Calculations with PET-OMAD-S in UPET were run one candidate at a time to find which of 13 crystals that contain boron had a bulk modulus of 99 GPa, within 7 GPa.

Earlier calculations had given the formation energy for every candidate. The values were as follows.

\begin{tabular}{lr}
\hline
candidate & formation energy (eV/atom) \\
\hline
TaW3Mo2B2P2 (Pm) & -0.356 \\
HfNb3B8 (P6/mmm) & -0.859 \\
Ga7BN8 (Pm) & -0.620 \\
AlB2SbAsP (Cm) & 0.064 \\
Y2MgB6 (R-3m) & -0.437 \\
GaIn2BAs4 (I-4) & -0.100 \\
Sc3B2N5 (C2/m) & -0.863 \\
Al6GaBN8 (P-42m) & -1.253 \\
B12Bi2SbAs3P6 (Pm) & 0.033 \\
GaB4P5 (Cm) & -0.326 \\
Sc2BN3 (C2/m) & -1.039 \\
InBSbP (R3m) & 0.109 \\
InB4P5 (Cm) & -0.194 \\
\hline
\end{tabular}

For crystals that contain boron, earlier results had shown that the formation energy and the bulk modulus mostly moved in opposite directions, with a higher formation energy giving a lower bulk modulus. We relied on this when choosing.

The first candidate was Ga7BN8, whose bulk modulus came out at 195 GPa. With the result too high, we chose AlB2SbAsP, whose formation energy of 0.064 eV/atom was higher. Its calculation gave 98 GPa. With this result close enough to 99 GPa, the search among the crystals was complete.